**Locating a target density for In2Se3 (R-3c) by scanning the biaxial strain in the (0001) plane**

For In2Se3 (R-3c), the biaxial strain in the (0001) plane giving a density of 6.11 g/cm³ within 0.01 g/cm³ is sought through PET-MAD-S 1.6 calculations in UPET. Within this study, simulations are restricted to -1.6, -0.8, 0, +0.8 and +1.6 %.

A first calculation at 0 % returns 6.01 g/cm³. Because stretching a crystal usually lowers its density, a result that is too low points to -0.8 % as the next setting. This run gives 6.07 g/cm³. Following a straight line through the latest pair of runs points to roughly -1.33 %. The calculation at -1.6 % returns 6.12 g/cm³. The result agrees with the target of 6.11 g/cm³ within the tolerance, and the search is complete.